### Crystals of two elements screened for density

Among 14 crystals of two elements, I searched for one with a density of 4.77 g/cm³, within 0.40 g/cm³. The calculations used LDA in VASP 6.6.1, one candidate per run. The candidates and their known mean atomic mass:

```
candidate           mean atomic mass (u)
NbSi2 (P6_222)                     49.69
Na3Ga (ReO3 type)                  34.67
Hf2Sb (P4/mmm)                    159.58
Rb3Cd (Fm-3m)                      92.20
SrC2 (R-3m)                        37.21
HfS2 (CdI2 type)                   80.87
SiC (P6_3mc)                       20.05
BN (P-1)                           12.41
GeBr2 (CdI2 type)                  77.48
CrO2 (rutile)                      28.00
Y3Mg (P-6m2)                       72.76
K3Na (Cu3Au type)                  35.07
NbTc (Cmmm)                        94.95
HfSi (zinc blende)                103.29
```

Among crystals of two elements, a higher mean atomic mass mostly goes with a higher density. That is what earlier results show. It guided my choice here.

Na3Ga came first. Its density is 1.28 g/cm³.

This falls short. HfS2 has a higher mean atomic mass, 80.87 u, so I tried it next. It gives 6.47 g/cm³.

The linear estimate from the last two results points to a mean atomic mass near 65.74 u. The closest remaining candidate is Y3Mg, with 72.76 u. Its result is 4.30 g/cm³.

The value is too low. Next came GeBr2, with a higher mean atomic mass of 77.48 u. That gives 4.75 g/cm³.

That settles it, after four runs in total.